This search looks for a Drude plasma energy of 4.88 eV, within 0.06 eV, among 10 crystals that contain carbon. Each candidate is calculated in turn, using r2SCAN in VASP. For each candidate, the Fermi velocity is known from earlier calculations. The table shows these values.

```
candidate  structure  mean Fermi velocity (×10⁵ m/s)
ZrWC2          P-6m2                             3.1
TiNbCN          Pmm2                             2.8
WGeC2           P3m1                             5.6
W2SiC           Pmm2                             3.5
WSiC            I4mm                             5.0
TaSiC2          P3m1                             3.4
HfWCN           P3m1                             3.6
AlWCO           P3m1                             3.2
Y2C             R-3m                             2.3
VWC2           P-4m2                             3.8
```

For crystals that contain carbon, earlier results link the two properties. Those with a higher Fermi velocity mostly have a higher Drude plasma energy. The next candidate is chosen on this basis.

First we calculate Y2C. The Drude plasma energy is 2.23 eV.

Below the target, so we move to a higher Fermi velocity. WSiC has 5.0 ×10⁵ m/s and gives 6.14 eV.

A linear estimate from the last two results gives a Fermi velocity of about 4.1 ×10⁵ m/s. The closest remaining candidate is VWC2, at 3.8 ×10⁵ m/s. The result is 4.88 eV.

This crystal meets the target of 4.88 eV. The search ends here.